**A target work function among films that contain oxygen**

Using the unnamed code and r2SCAN, the work function of 11 films that contain oxygen is calculated one candidate at a time until a value of 3.400 eV within 0.060 eV is found.

Values of mean nearest-neighbour distance from earlier calculations are available for all candidates. They are given below.

| candidate | crystal structure | film | mean nearest-neighbour distance (Å) |
|---|---|---|---|
| Sr2AlO4(001) | I4/mmm | 18.7 Å | 2.0902 |
| Sr8Pb4As6O3(100) | – | 7 Å, Pb at the surface | 2.7005 |
| HfNbO4(001) | I4_1/a | 10.4 Å | 1.9818 |
| RuO2(001) | rutile | 20.1 Å | 1.9147 |
| Co3Pd2PtSeO5(100) | – | 13 Å, Se at the surface | 1.9384 |
| CrAg2O2(10-10) | P-3m1 | 10.1 Å | 2.0444 |
| AlWO4(010) | P2_1/c | 9.0 Å | 1.8424 |
| Ba6Pd5Pb4O15(100) | – | 10 Å, Pb at the surface | 2.1870 |
| Nb2VWO8(010) | Cmm2 | 3.4 Å | 1.9381 |
| Sr2VO4(001) | I4/mmm | 12.6 Å | 2.1122 |
| TiAlBi2O6(11-20) | R-3 | 8.3 Å | 1.9445 |

The choice is guided by earlier results for films that contain oxygen, in which a larger mean nearest-neighbour distance mostly came with a smaller work function.

For Co3Pd2PtSeO5(100), the first candidate, a work function of 5.130 eV is obtained. A larger mean nearest-neighbour distance is sought because the last value is too high. The candidate Sr2VO4(001) (2.1122 Å) is taken and gives 2.005 eV. A linear estimate from the last two results places the target at a mean nearest-neighbour distance near 2.0346 Å. The closest remaining candidate is CrAg2O2(10-10), at 2.0444 Å, which yields 4.562 eV. A straight-line estimate through the last two results gives a mean nearest-neighbour distance of about 2.0752 Å. The nearest remaining candidate, Sr2AlO4(001) at 2.0902 Å, yields 4.234 eV. For the target of 3.400 eV, the mean nearest-neighbour distance of the wanted crystal is placed between 2.0902 Å and 2.1122 Å by the results so far and the search rule. No remaining candidate was found in this range. Of the four runs made, the closest result was given by Sr2AlO4(001), at 4.234 eV.